For SrS (rock salt), I determine with SevenNet-0 calculations in SevenNet the biaxial strain in the (001) plane at which the strain normal to the plane comes to −0.69 % within 0.07 %. For this question I was limited to -1.5, -0.75, +0.75 and +1.5 %.

I start at +0.75 % and obtain −0.36 %.

At this point my result was too high. It is known that a crystal that is stretched in a plane usually gets thinner across it, so the next setting I chose was +1.5 %, and it yielded −0.70 %.

This is close enough to −0.69 % to meet the tolerance, and I stopped there.